Calculations with PBEsol in Quantum ESPRESSO are used to find at which biaxial strain in the (0001) plane the density of Li2ZrF6 (P-31m) comes to 3.638 g/cm³, within 0.005 g/cm³. Runs are possible only at -1, -0.5, 0, +0.5 and +1 %.

The first run, at 0 %, gives 3.663 g/cm³. The current result is too high. It is known that stretching a crystal usually lowers its density. This points to +1 %, which gives 3.618 g/cm³. From a straight line through the last two points, the target lies at about +0.56 %. The run at +0.5 % gives 3.640 g/cm³. This is within the tolerance, so the search ends.

Table of all runs, in the order carried out:

```
strain (%)  density (g/cm³)
0                     3.663
1                     3.618
0.5                   3.640
```